Screening crystals of three elements for a chosen mean nearest-neighbour distance

The target is a mean nearest-neighbour distance of 2.6915 Å, within 0.0300 Å. The candidates are 10 crystals of three elements. Each is calculated in turn with PET-OMAD-S in UPET.

For every candidate, the mean atomic mass is already known. It is listed below.

```json
[
  {"candidate": "Ge2SeS (R-3m)", "mean atomic mass (u)": 64},
  {"candidate": "HfNiGe (half-Heusler)", "mean atomic mass (u)": 103},
  {"candidate": "RuMoSi (half-Heusler)", "mean atomic mass (u)": 75},
  {"candidate": "Zn6HgTe7 (R3m)", "mean atomic mass (u)": 106},
  {"candidate": "HfIn3N4 (Pm-3m)", "mean atomic mass (u)": 72},
  {"candidate": "Na2WO4 (spinel)", "mean atomic mass (u)": 42},
  {"candidate": "InTlTe2 (I4/mcm)", "mean atomic mass (u)": 144},
  {"candidate": "Ti3CN2 (Immm)", "mean atomic mass (u)": 31},
  {"candidate": "Al2InN3 (I4/mmm)", "mean atomic mass (u)": 35},
  {"candidate": "Zr4Bi4C (I4/mmm)", "mean atomic mass (u)": 135}
]
```

Earlier results for crystals of three elements show a pattern. Those with a higher mean atomic mass mostly have a larger mean nearest-neighbour distance. This guides the choice.

The first calculation is for HfNiGe. It yields 2.5083 Å.

Too low. The next candidate needs a higher mean atomic mass. We take Zr4Bi4C, at 135 u. The result is 2.6765 Å.

This crystal meets the target of 2.6915 Å. The search stops here.